This problem asks for the biaxial strain in the (0001) plane that brings the in-plane stress of Nb2BiSbS4 (P-3m1) to 1.771 GPa, within 0.200 GPa. Each run is a PBE calculation in GPAW 26.7.0. A run may be performed at each of the settings -1, -0.5, +0.5 and +1 %, but at no other setting.

A first run is made at -1 %. It gives -2.052 GPa. The result so far is too low, and since more stretching needs more tensile stress, the setting -0.5 % is the appropriate next step. It gives -1.003 GPa.

Drawing a straight line through the last two points puts the target near +0.82 %. The next run is therefore made at +1 %, the nearest available setting, and gives 1.889 GPa. The target is thus met within the tolerance, and the search concludes after three runs.